## Target volume per atom of CoAg (R-3m): scan over strain along [0001] under uniaxial stress

Calculations with EAM in LAMMPS were run for CoAg (R-3m) to find the strain along [0001] under uniaxial stress giving a volume per atom of 14.436 Å³, within 0.007 Å³. Runs could be carried out only at 0, +0.75, +1.5 and +2.25 %.

The first run, at +0.75 %, gave 14.342 Å³. The value at that point was too low. Since stretching a crystal usually gives it more volume, the next run used +2.25 %, which gave 14.438 Å³. This was close enough to the target, and we stopped the search at that point.